## Search among crystals that contain carbon by density

Which of 10 crystals that contain carbon has a density of 5.9 g/cm³, within 0.1 g/cm³? The density is calculated for one candidate at a time with rVV10 in VASP. For each candidate, the table gives the known mean atomic mass.

| candidate | mean atomic mass (u) |
|---|---|
| Te2C (Pa-3) | 89.1 |
| TeH5C5N3 (P-1) | 16.8 |
| Ti4AlPbC2 (P-6m2) | 56.2 |
| GeSnC2 (P-6m2) | 53.8 |
| Hf2Si4C5 (R-3m) | 48.1 |
| Ti4AlSiC2 (P-6m2) | 33.8 |
| AlBTeC (P3m1) | 44.4 |
| ZrSi3Ge2C2 (P3m1) | 43.1 |
| ZrGeSnC (R3m) | 73.6 |
| GePb4C3 (P3m1) | 117.2 |

Guiding the choice is a trend seen in earlier results for crystals that contain carbon: a higher mean atomic mass mostly goes with a higher density.

1. First comes Hf2Si4C5, whose density comes out as 6.7 g/cm³.
2. Since the result is too high, the next candidate has a lower mean atomic mass. Ti4AlSiC2, with 33.8 u, gives 4.1 g/cm³.
3. Next is ZrSi3Ge2C2, with a mean atomic mass of 43.1 u, closest among the remaining candidates to the estimate of 43.7 u from a straight line through the last two results. It gives 4.6 g/cm³.
4. Since the result is too low, the next candidate has a higher mean atomic mass. AlBTeC, with 44.4 u, gives 4.6 g/cm³.

In total, four runs were made. The results of those runs and the rule used to choose candidates suggest that the wanted crystal should have a mean atomic mass from 44.4 u to 48.1 u. No candidate left untried lies in that range. The closest result was 6.7 g/cm³, for Hf2Si4C5.